Using PBE in VASP, I searched for the biaxial strain in the (0001) plane at which ZnS (wurtzite) has a density of 4.046 g/cm³, within 0.007 g/cm³. Settings other than -0.8, 0, +0.8 and +1.6 % could not be run, so only those values are covered.

Starting at 0 %, the result is 4.000 g/cm³.

So far the result is too low, and stretching a crystal usually lowers its density. That points to -0.8 %, and running it gave 4.046 g/cm³. That matches 4.046 g/cm³ within tolerance, so the search is done.